**Target density in crystals of space group R-3m**

We search 11 crystals of space group R-3m for a density of 6.5 g/cm³, within 0.1 g/cm³. One candidate is calculated at a time, with PBE in VASP 6.6.1. Candidates and their known mean atomic mass:

```json
[
  {"candidate": "MgSi2N", "mean atomic mass (u)": 24},
  {"candidate": "InSb2", "mean atomic mass (u)": 119},
  {"candidate": "ZnSe2", "mean atomic mass (u)": 74},
  {"candidate": "Li3V3Sb2", "mean atomic mass (u)": 52},
  {"candidate": "KRu", "mean atomic mass (u)": 70},
  {"candidate": "Al3BSb2", "mean atomic mass (u)": 56},
  {"candidate": "Te", "mean atomic mass (u)": 128},
  {"candidate": "In3S2", "mean atomic mass (u)": 82},
  {"candidate": "MgTe4", "mean atomic mass (u)": 107},
  {"candidate": "VSi", "mean atomic mass (u)": 40},
  {"candidate": "In2Ni3Se2", "mean atomic mass (u)": 81}
]
```

For crystals of space group R-3m, earlier results link the two properties. Those with a higher mean atomic mass mostly have a higher density. The next candidate is chosen on this basis. The first candidate is Li3V3Sb2. Its density comes out as 5.6 g/cm³. This is too low. So a crystal with a higher mean atomic mass is next: KRu, with 70 u. It gives 5.8 g/cm³. Too low. We pick a candidate with a higher mean atomic mass, In3S2 (82 u). The result is 4.3 g/cm³. The result for In3S2 moved away from the target, against the rule of thumb. So mean atomic mass is not all that counts. The search goes on. As the value is below the target, Te is chosen next for its higher mean atomic mass of 128 u. It yields 6.5 g/cm³. This is the crystal the search looked for.